Which of 15 crystals of three elements has a shear modulus of 81 GPa, within 5 GPa? The shear modulus is calculated with PBE in VASP 6.6.1, one candidate at a time. From earlier calculations, the mean nearest-neighbour distance of every candidate is already known.

```
candidate         structure  mean nearest-neighbour distance (Å)
HfTiC                  Cmmm                                2.181
ZnBeS2                I-42d                                2.182
AlBiO3     cubic perovskite                                2.051
NiRuSi2              P4/mmm                                2.479
HfVO4                    Pc                                1.911
TiSi2C3               I-4m2                                1.926
Ga4Sb3P               P-43m                                2.542
BeSiAs2               I-42d                                2.296
Al3AsP2               I-4m2                                2.406
SrTiO3     cubic perovskite                                2.134
HfSi3O8                P2/m                                1.832
ZrMoSi2                R-3m                                2.556
Na3LiBr4              Pm-3m                                2.964
Nb4C3N                Pm-3m                                2.233
Pb6SeS5                C2/m                                2.992
```

For crystals of three elements, earlier results show that the shear modulus is mostly lower when the mean nearest-neighbour distance is larger, so the next candidate is chosen with that in mind.

The first candidate is Na3LiBr4, and its shear modulus comes out as 12 GPa. That is too low, so a crystal with a smaller mean nearest-neighbour distance comes next: Ga4Sb3P, with 2.542 Å. It gives 32 GPa. The value falls short, so the next candidate has a smaller mean nearest-neighbour distance: ZnBeS2 (2.182 Å), giving 47 GPa. Since the value is too low, TiSi2C3 follows, with its smaller mean nearest-neighbour distance of 1.926 Å. The result is 86 GPa. It is therefore the crystal that was sought, and no further candidates need checking.